The aim is to establish the biaxial strain in the (010) plane for which the minimum direct gap of Al3GaO6 (Cm) lies within 0.04 eV of 3.54 eV. To this end, runs at several settings were made with PBEsol in ABINIT. Before these calculations, the structures were relaxed with a different method, PBE. It should be understood that results can be obtained solely at 0, +1.5, +3 and +4.5 %.

The initial run is made at 0 %. It gives 3.79 eV. A value that is too high at the extreme setting used first confines the search to one side. Accordingly, the next run is made at +3 % and gives 3.43 eV. According to a straight line through the last two points, the target lies at about +2.1 %. Of the available settings, +1.5 % is nearest. It yields 3.62 eV. Between the adjacent settings +1.5 % and +3 % the result passes the target of 3.54 eV, yet neither falls within the tolerance. Interpolating linearly gives about +2.1 % as the point where the target would be reached. Of the two, +1.5 % comes closest, at 3.62 eV.